## Tuning the volume per atom of Hf3Ni2Si3 (Cmcm) by biaxial strain in the (010) plane

At what biaxial strain in the (010) plane is the volume per atom of Hf3Ni2Si3 (Cmcm) equal to 15.19 Å³, within 0.02 Å³? We answer with PBEsol runs in SIESTA. The search is restricted to -0.8, 0, +0.8 and +1.6 %, since no other settings can be run.

At 0 %, the first run gives 14.93 Å³. Because stretching a crystal usually gives it more volume, a result that is too low calls for +0.8 % next. It gives 15.05 Å³. By a straight line through the last two runs, the target lies at about +1.73 %. Running +1.6 %, the closest available, yields 15.18 Å³. This matches 15.19 Å³ within the tolerance, which ends the search.